Finding the biaxial strain in the (010) plane that gives LaBN2 (P-1) a desired density

At which biaxial strain in the (010) plane does the density of LaBN2 (P-1) come to 5.822 g/cm³, within a tolerance of 0.020 g/cm³? To answer this, a series of MACE-MPA-0 calculations was run in MACE. Calculations are available only at -3, -1.5, 0, +1.5 and +3 %, so the answer can be given only in terms of these settings.

A first calculation at -1.5 % gives a value of 5.785 g/cm³. It is established that stretching a crystal usually lowers its density. As the value found up to this point is too low, the search continued at -3 %, where the calculation gave 5.883 g/cm³. The search ends without a setting that meets the tolerance. The target of 5.822 g/cm³ lies between the results at the neighbouring settings -3 % and -1.5 %, yet neither comes close enough, the nearer being -1.5 % with 5.785 g/cm³. A straight line between the two results would reach the target at about -2.1 %.